I want the biaxial strain in the (0001) plane at which MgH2O2 (P-3m1) has a band gap of 5.205 eV, to within 0.010 eV. The runs are r2SCAN+rVV10 calculations in VASP 6.6.1. The settings available to me are 0, +1, +2 and +3 %, and no others.

The first setting I try is 0 %. Result: 5.276 eV. My first run was at one end of the range of settings, and its value came out too high. That leaves only settings on one side, so I ran +1 % next. It gives 5.199 eV. Done: +1 % gives 5.199 eV, close enough to 5.205 eV. Total: two runs. By interpolation between runs, I put the exact crossing of 5.205 eV at about +0.92 %.